Among 16 films with (100) faces that contain tellurium, I look for one with a minimum direct gap of 1.503 eV, allowing 0.060 eV either way. Each candidate is calculated separately with PBEsol in Quantum ESPRESSO.

The table shows the mean nearest-neighbour distance of the candidates, taken from earlier calculations.

```
candidate          crystal structure    film  mean nearest-neighbour distance (Å)
Zn5Te4Se(100)                    I-4   4.7 Å                               2.4949
HgCdTe2(100)                  Pmn2_1   6.9 Å                               2.7702
Pb2TeSe(100)                    C2/m   7.2 Å                               2.9357
YTeF(100)                     P4/nmm  12.2 Å                               2.5205
Pb4TeSe3(100)                   C2/m   7.1 Å                               2.8593
Cd2TeSe(100)                  P4/nmm   8.3 Å                               2.6288
Sc2GeTe2Se2(100)                Imm2  14.0 Å                               2.6573
Pb4TeSeS2(100)                  C2/m  21.1 Å                               2.8821
CdAg2SiTe4(100)                I-42m   6.3 Å                               2.6066
Cd5Te4Se(100)                  I-4m2   4.5 Å                               2.6965
CdPb3Te4(100)                   C2/m  14.6 Å                               2.9798
BaLiTeF(100)                  P4/nmm   4.5 Å                               2.5751
Cd2Hg3Te3Se2(100)               Imm2   4.5 Å                               2.6546
Zn6Te5Se(100)                     C2   6.4 Å                               2.5242
Sc2GeTe4(100)                  I-4m2  11.7 Å                               2.7788
Cd3Hg2Te5(100)                 I-4m2   9.2 Å                               2.7724
```

Earlier results for films with (100) faces that contain tellurium show that those with a larger mean nearest-neighbour distance mostly have a smaller minimum direct gap. I use this to guide my choice.

The first candidate is Cd3Hg2Te5(100). Its minimum direct gap comes out as 0.926 eV. The value falls short of the target, so I move to Cd2TeSe(100), whose mean nearest-neighbour distance of 2.6288 Å is smaller. The calculation gives 0.831 eV. The rule of thumb fails for Cd2TeSe(100): its result lies further from the target. So the mean nearest-neighbour distance is only part of the picture, and I keep searching. To bring the value up, I go to a crystal with a smaller mean nearest-neighbour distance: Zn5Te4Se(100) (2.4949 Å). It gives 1.992 eV. Fitting a straight line through the two latest results, I estimate a mean nearest-neighbour distance of about 2.5513 Å. No remaining crystal is closer than BaLiTeF(100), with 2.5751 Å, which gives 2.214 eV. I expected BaLiTeF(100) to come closer, but its result moved away from the target. The mean nearest-neighbour distance is clearly not all that counts, so I continue. Since the value is too high, I choose a crystal with a larger mean nearest-neighbour distance, namely CdAg2SiTe4(100) at 2.6066 Å. Its result is 1.499 eV. This is the crystal I was looking for, so the search ends here.